Adjusting biaxial strain in the (010) plane to obtain a given in-plane stress for TaNb3P4 (C2)

Aim: the biaxial strain in the (010) plane that brings the in-plane stress of TaNb3P4 (C2) to 9.3 GPa, within 1.0 GPa. Method: PET-OMAD-S in UPET. The set of settings I can compute is fixed to -3, -1.5, +1.5 and +3 %, and no other setting can be checked.

At -1.5 %, the first calculation yields -5.1 GPa.

So far the value is too low. It is known that more stretching needs more tensile stress. I therefore choose +1.5 % as the next setting and obtain 4.9 GPa.

A straight line through the last two runs reaches the target at about +2.8 %. The nearest available setting is +3 %, which gives 9.8 GPa.

With this the target is met, and I close the search after three runs.